BaZnF4 (R-3m): setting the band gap by changing the pressure

At which pressure does the band gap of BaZnF4 (R-3m) reach 3.875 eV, within 0.050 eV? Calculations with PBE+D3(BJ) in VASP 6.6.1 answer this. Only the values 0, 5, 10 and 15 GPa can be sampled in the calculations.

The starting point is 0 GPa. It gives 3.603 eV.

Run one used the outermost setting, and the value came out too low. The remaining settings are all on one side. The search moved to 5 GPa. This run gave 3.844 eV. This is within the tolerance of the target. The search ends here.